Using LDA in SIESTA, runs at several settings of shear strain between [001] and [100] are made until the maximum zone-centre phonon frequency without LO shift of NiRu (P4/mmm) lies within 2.0 cm⁻¹ of 262.1 cm⁻¹. At settings other than 0, +1.5, +3 and +4.5 %, no runs are possible.

Starting at 0 %, the result is 248.8 cm⁻¹. Result of the first run: too low, at an extreme setting. That leaves the settings on one side only. Next: +3 %, which gives 257.3 cm⁻¹. From the last two runs, a linear estimate gives about +4.7 %. Of the settings available, +4.5 % is nearest: 265.5 cm⁻¹. Final answer: none of the settings works. The results for +3 % and +4.5 %, two neighbouring settings, bracket the target of 262.1 cm⁻¹, but both lie outside the tolerance. The best is +4.5 %, with 265.5 cm⁻¹. Linear interpolation reaches the target at roughly +3.9 %.